This section describes a search for the strain along [110] under uniaxial stress at which the calculated band gap of WMoPb2O8 (I-4) equals 3.984 eV within 0.005 eV. All runs used HSE06@PBE as implemented in GPAW 26.7.0. Structural relaxation had been carried out with PBEsol before the present calculations. Runs are available at -3, -2, -1 and 0 % and at no other settings.

A calculation at 0 % gives a value of 4.018 eV. Since the first run was made at an extreme setting and the value obtained was too high, the remaining settings all lie on one side. Of these, -2 % is the next, and it gives 3.954 eV. From the last two runs, a linear estimate puts the target at approximately -1.1 %. At -1 %, the closest available setting, the value is 3.985 eV. This lies within the tolerance, and the search ends here.